At what biaxial strain in the (0001) plane is the band gap of WMoSeS3 (P3m1) equal to 0.299 eV, within 0.010 eV? We settle this with PBE+D3(BJ) calculations in VASP. In this set of calculations, runs are possible at -1.6, -0.8, 0 and +0.8 % and nowhere in between.

Starting at 0 %, we obtain 0.456 eV. Too high so far. A second run at -0.8 %, to learn the direction, gives 0.563 eV.

The last two runs, joined by a straight line, point to roughly +1.17 %. We take +0.8 %, the nearest option, which gives 0.293 eV. That is within the tolerance, so the search ends here after three runs.